I wanted the biaxial strain in the (001) plane at which Mg2C3 (Pnnm) has a band gap of 3.344 eV, to within 0.020 eV. To find it, I ran DSH in the unnamed plane-wave code. Structure relaxation was done earlier with r2SCAN, and I kept those structures here. Runs are possible at -3.6, -2.4, -1.2 and 0 % and at no other settings.

Starting at −2.4 %, I get 3.269 eV. The result is too low. I made a second run at −3.6 % to find the direction, and it gives 3.333 eV. This lies within the tolerance, which ends the search after two runs.